At what share of Te replaced by Se does the density of BiSbTe2S (Cm) come to 6.579 g/cm³, within 0.020 g/cm³? To find out, we ran rev-vdW-DF2 calculations in VASP at several settings. Runs are only possible at the following settings: 0, 25, 50, 75 and 100 %.

At 100 %, the first calculation yields 6.362 g/cm³.

Since the extreme setting we began with gave a value that was too low, the search could only proceed in one direction. Running 50 % next gave 6.457 g/cm³.

The direction is right but the step was too small. Going further to 25 % gives 6.573 g/cm³.

This lies within the tolerance of the target, so the search ends here, after three runs.